## Search for a target mean nearest-neighbour distance among crystals that contain dysprosium

Among 10 crystals that contain dysprosium, the one with a mean nearest-neighbour distance of 2.98 Å, within 0.03 Å, is sought. Candidates are calculated one after another with SevenNet-0, using SevenNet 0.13.0. The mean atomic mass of each candidate is already known and is listed below.

```
candidate           mean atomic mass (u)
LaDyAl2O6 (R32)                    45.14
SrDyCdSbO6 (F-43m)                 58.03
BaSrDySbO6 (F-43m)                 60.52
DyY2ClO4 (P4/mmm)                  54.97
Dy2O3 (P-3m1)                      74.60
BaSrDyNbO6 (F-43m)                 57.64
DyScTe2 (R-3m)                    115.66
DyAlO3 (R-3c)                      47.50
DyGa2 (P6/mmm)                    100.65
SrDyMgSbO6 (F-43m)                 49.22
```

Earlier results for crystals that contain dysprosium show that a higher mean atomic mass mostly goes with a larger mean nearest-neighbour distance. This tendency guided the choice of candidates. Starting with DyAlO3, the calculated value is 1.98 Å. Since the result is too low, DyScTe2 is chosen next for its higher mean atomic mass of 115.66 u. Its calculated value is 2.96 Å. As the result lies within the tolerance, the search ended with this crystal.